Target: a formation energy of -0.83 eV/atom, within 0.03 eV/atom. Candidates: 12 crystals that contain gallium. Each is calculated in turn with PBEsol in VASP. Volume per atom for each candidate, from earlier calculations:

| candidate | structure | volume per atom (Å³) |
|---|---|---|
| GaCuHg2S4 | Aem2 | 21.551 |
| YAl2Ga4InN8 | Cm | 12.319 |
| Al3GaCu4O8 | C2/m | 10.185 |
| Al2GaSb3 | Imm2 | 29.090 |
| GaInTe2 | I4/mcm | 28.495 |
| YGa3Ni | Cmmm | 17.560 |
| AlGa2InSb4 | Cm | 30.207 |
| ScZrGaAu | F-43m | 18.916 |
| Ga5Hg | P-6m2 | 18.960 |
| GaAlN2 | P-6m2 | 10.476 |
| AlGa4In2As7 | Imm2 | 24.243 |
| GaAg2 | P-62m | 16.252 |

In earlier data on crystals that contain gallium, candidates whose volume per atom is larger mostly also have a formation energy that is higher. The next pick relies on this.

GaInTe2 is calculated first. It gives -0.26 eV/atom. Above the target. A smaller volume per atom is needed, so GaCuHg2S4 comes next, with 21.551 Å³. Its result is -0.38 eV/atom. That is too high. So the next candidate has a smaller volume per atom: GaAg2, with 16.252 Å³. It gives -0.08 eV/atom. GaAg2 goes against the rule of thumb. Its result is further from the target. The volume per atom alone does not decide. The search continues. We are above the target. The next crystal, Al3GaCu4O8, has a smaller volume per atom (10.185 Å³) and gives -1.96 eV/atom. A straight line through the last two points meets the target near a volume per atom of 13.832 Å³. Among those left, YAl2Ga4InN8 is nearest with 12.319 Å³. Its result is -0.82 eV/atom. That matches -0.83 eV/atom. Search done after five runs.